For AgCl (rock salt), I searched for the biaxial strain in the (001) plane that gives a volume per atom of 19.316 Å³, within 0.010 Å³. The runs used LDA in VASP 6.6.1. The runs are limited to -0.5, 0, +0.5 and +1 %.

At 0 %, the first result is 19.233 Å³. The current value is too low. The relevant fact here is that stretching a crystal usually gives it more volume. Following it, the next setting is +1 %. That run gives 19.406 Å³. A linear estimate through the last two runs points to about +0.48 %. +0.5 % is the nearest setting available, and it gives 19.318 Å³. This hits the target: +0.5 % gives 19.318 Å³.

For reference, this is the full list of runs in order.

```
strain (%)  volume per atom (Å³)
0                         19.233
1                         19.406
0.5                       19.318
```